### Crystals of three elements: screening by transverse speed of sound

The aim is to identify, among 16 crystals of three elements, a crystal with a transverse speed of sound within 0.1 km/s of 2.0 km/s. The transverse speed of sound is obtained with PET-OMat-S in UPET 0.3.1 for a single candidate at a time.

The mean atomic mass is already known for each candidate and is listed below:

```
candidate     structure  mean atomic mass (u)
Ti4Co3Ni          Im-3m                  53.4
Co2NiRu3          P-3m1                  80.0
TaRuO4             Cmmm                  57.7
Ti2CrPt         Heusler                  85.7
Mg4Se3S           P-43m                  45.8
TiAl2Ag           I-4m2                  52.4
B5As2N3            Imm2                  24.6
NbMoN            P4/nmm                  67.6
Al2CdS4          spinel                  42.1
FeNi6Sb          P4/mmm                  66.2
YPtSn      half-Heusler                 134.2
ScNi3B2          P6/mmm                  40.4
CrMoO6           P4/mmm                  30.5
Fe4Co3Pt           Cmmm                  74.4
Na2PdAs2           Cmcm                  60.4
Rh2WMo           P4/mmm                 121.4
```

Earlier results for crystals of three elements show that those with a higher mean atomic mass mostly have a lower transverse speed of sound. This guides the choice of candidates.

Starting with CrMoO6, one obtains a transverse speed of sound of 4.7 km/s. Being too high, this result points to a crystal with a higher mean atomic mass. The choice falls on Co2NiRu3 (80.0 u), which yields 2.0 km/s. This crystal therefore meets the requirement, and the search ends.